**Finding the biaxial strain in the plane normal to [001] that gives GeS2 (2H-MoS2 type) a target pressure**

Which biaxial strain in the plane normal to [001] brings the pressure of GeS2 (2H-MoS2 type) to 0.9 GPa within 0.3 GPa? PBE+D3(BJ) runs in the unnamed code decide it. Choice of setting is restricted to -3.47, -2.8, -0.84 and +1.03 %.

The first setting, -2.8 %, gives 3.4 GPa.
Value too high. Because stretching a crystal lowers the pressure in it, the search moves to -0.84 %. Result: 1.0 GPa.
That meets the target of 0.9 GPa within tolerance after two runs. Search complete.